At which biaxial strain in the (001) plane does the mean nearest-neighbour distance of Ba2LaCu3O7 (Pmmm) come to 2.1612 Å, within 0.0040 Å? Calculations with PBE in VASP answer the question. A run is possible at -1.5, 0, +1.5 and +3 %, and at no setting in between or beyond.

The search begins at +3 %, which gives 2.1713 Å. So far the result is too high. Because stretching a crystal usually moves its atoms apart, the next run uses +1.5 % and obtains 2.1500 Å. No setting meets the target. The results at +1.5 % and +3 %, two neighbouring settings, bracket 2.1612 Å, but neither lies within the tolerance. The closest is +3 %, with 2.1713 Å, and a straight line between the two results reaches the target at about +2.3 %.